The task was to find the strain along [110] under uniaxial stress that brought the uniaxial stress of GaInCu2S4 (I-4) to 1.133 GPa, within 0.100 GPa. Calculations were done with PET-OMAD-S in UPET. Runs were possible only at -1.5, -0.75, +0.75 and +1.5 %.

At +0.75 %, the first result was 0.553 GPa.

The value was too low. Since more stretching needs more tensile stress, the next run used +1.5 %, which gave 1.125 GPa. This was within the tolerance, and the search ended after two runs.